The biaxial strain in the (001) plane is sought at which the mean nearest-neighbour distance of AgAuHg2 (Pmm2) comes to 2.918 Å (tolerance 0.003 Å). Method: PBEsol in VASP. The search is restricted to the settings -2.25, -1.5, -0.75 and 0 %.

At 0 %: 2.935 Å.

Because stretching a crystal usually moves its atoms apart, a value that is too high calls for −0.75 %. Result: 2.923 Å.

Going on in the same direction, the run at −1.5 % gives 2.910 Å.

Result: no setting found. 2.918 Å falls between the values for −1.5 % and −0.75 %. Closest: −0.75 % (2.923 Å). Straight-line estimate: about −1.04 %.